### Search among point defects in crystals that contain mercury for a target defect formation energy

We search 10 point defects in crystals that contain mercury for a defect formation energy of 1.2 eV within 0.1 eV. The defect formation energy of each candidate is calculated separately with MACE-MPA-0+D3(BJ) in MACE.

Earlier calculations provide the maximum shift of a host atom for every candidate. The following table collects these values.

```
candidate    crystal structure                                                defect  max. shift of a host atom (Å)
MgHgTeSe                   R3m                          Mg vacancy, cell of 27 atoms                            0.4
Cd2Hg2I5Cl3               Pmm2                      I interstitial, cell of 25 atoms                            2.0
MgHgS2                     R3m                          Mg vacancy, cell of 27 atoms                            0.3
Zn3HgTe2Se2               Pmm2            Zn vacancy (site 3 of 3), cell of 31 atoms                            0.2
ZnHgS2                    P3m1                          Hg vacancy, cell of 35 atoms                            0.4
Cd2Hg2TeSe3                 Pm  Hg vacancy (next to 3 Se and 1 Te), cell of 31 atoms                            0.4
Cd3HgSeS3                 P3m1            Cd vacancy (next to 4 S), cell of 31 atoms                            0.2
Cd3Hg3Se4S2               P3m1            Hg vacancy (site 1 of 3), cell of 35 atoms                            0.2
MgZnHgTe3                 P3m1                     Cu interstitial, cell of 25 atoms                            0.6
Hg2SiO4                   Fddd                          Hg vacancy, cell of 27 atoms                            0.3
```

For point defects in crystals that contain mercury, earlier results link the maximum shift of a host atom to the defect formation energy. Those with a larger maximum shift of a host atom mostly have a lower defect formation energy. The search makes use of this trend.

The search starts with the Mg vacancy in MgHgS2, which gives 4.8 eV.

The result is above the target. A larger maximum shift of a host atom is chosen next: the Cu interstitial in MgZnHgTe3, with 0.6 Å, which gives 1.1 eV.

The result agrees with the target of 1.2 eV within the tolerance. This crystal is the one looked for.